Screening of crystals that contain copper for a given reflectance at 589 nm

Among 13 crystals that contain copper, we seek one with a reflectance at 589 nm of 29.8 % within 0.7 %. The calculations use HSE06 as implemented in VASP, one candidate at a time. Known values of the minimum direct gap, from earlier calculations, are listed for each candidate in the table.

| candidate | structure | minimum direct gap (eV) |
|---|---|---|
| CuSiPS | R3m | 1.87 |
| MgCuAgSiSe4 | I-4 | 1.88 |
| CdCu2SiTe4 | Ama2 | 1.24 |
| AlCuSe2 | P6_3/mmc | 2.20 |
| CuBSe2 | I-42d | 2.41 |
| AlCuS2 | P6_3/mmc | 2.79 |
| CdCu2SiTe4 | I-42m | 1.31 |
| AlGaCu2Se4 | I-4 | 1.82 |
| AlCuO2 | P6_3/mmc | 3.99 |
| VCuO3 | R-3 | 1.80 |
| CuAgHgSiSe4 | I-4 | 0.94 |
| CuSiBiS | R3m | 1.14 |
| ZnCuAgSiSe4 | I-4 | 1.47 |

The choice of candidates follows a trend in earlier results for crystals that contain copper. There, a larger minimum direct gap mostly comes with a lower reflectance at 589 nm.

We start with AlCuSe2, which gives 20.4 %. Since the value is below the target, we try CuSiBiS, with a smaller minimum direct gap of 1.14 eV. This gives 34.3 %. A straight line through the last two results puts the target at a minimum direct gap of about 1.48 eV. Among the remaining candidates, ZnCuAgSiSe4 comes nearest, at 1.47 eV. It gives 21.9 %. Fitting a straight line to the last two results gives a minimum direct gap of about 1.26 eV. Of the candidates left, CdCu2SiTe4 (Ama2) lies closest with 1.24 eV. The calculation returns 30.2 %. The search is complete after four runs, as this crystal meets the target within the tolerance.